We searched for the thickness of a film with (11-20) faces that brought the ionisation energy of GaAlSb2 (P3m1) to 4.829 eV, to within 0.020 eV, using PBE calculations in VASP. Only a fixed set of settings was available for the simulations: 4.4, 6.6, 8.8 and 11 Å.

A first calculation at 4.4 Å yielded 5.203 eV. Since the first run, at one end of the settings, had landed too high, the remaining candidates all lay on one side of it. The calculation at 8.8 Å followed and returned 4.903 eV. The result moved toward the target without reaching it, so the search continued to 11 Å, which gave 4.829 eV. With that, the target of 4.829 eV was met, and the search stopped.